# A search over the share of Zn replaced by Hg for a wanted lattice thermal conductivity at 300 K of ZnS (zinc blende)

For ZnS (zinc blende), the share of Zn replaced by Hg is to be found at which the lattice thermal conductivity at 300 K comes to 2.68 W/(m K) ± 0.70 W/(m K). Each setting is calculated with PET-OMat-S in UPET 0.3.1. Calculations are available only at the following settings: 0, 25, 50 and 75 %.

We begin at 0 %, which yields 33.25 W/(m K).

The value obtained at the extreme setting used first is too high. This leaves only the settings on one side to be examined, beginning with 25 %, for which the calculation gives 4.70 W/(m K).

The change was in the right sense but too small. A run further along, at 50 %, returns 2.87 W/(m K).

The result lies close enough to the target of 2.68 W/(m K), and the search stops after three runs.